The task is to find the biaxial strain in the (0001) plane at which the volume per atom of Zn3CdTe4 (P3m1) reaches 30.495 Å³, within 0.100 Å³. Calculations with PBEsol in VASP answer it. Only -2.4, -1.2, 0, +1.2 and +2.4 % can be used. Other settings are not available for runs.

At 0 %, the first calculation gives 29.456 Å³.
The value so far is too low. It is known that stretching a crystal usually gives it more volume. The next setting is therefore +1.2 %. It gives 29.954 Å³.
The last two runs define a straight line. It meets the target near +2.5 %. The run is made at +2.4 %, the nearest setting, and gives 30.455 Å³.
The result meets the target of 30.495 Å³ within the tolerance. The search stops after three runs.